The target is a density of 6.3 g/cm³ for ZrSi2 (Cmcm), with a tolerance of 0.1 g/cm³. The share of Si replaced by Ge is varied between runs, each calculated with PET-MAD-S 1.6 in UPET. At settings other than 0, 12.5, 62.5, 87.5 and 100 %, no runs could be done.

At 12.5 %, the first calculation yields 5.2 g/cm³. The value lies below the target. To establish the direction of change, a further run is made at 87.5 %, which yields 6.9 g/cm³. A straight line fitted through the two latest points meets the target near 61 %. The closest setting available, 62.5 %, yields 6.3 g/cm³. With this value the tolerance is met, and the search is complete.

Each of the runs discussed above appears in the table below, in order of execution.

\begin{tabular}{lr}
\hline
share replaced (\%) & density (g/cm³) \\
\hline
12.5 & 5.2 \\
87.5 & 6.9 \\
62.5 & 6.3 \\
\hline
\end{tabular}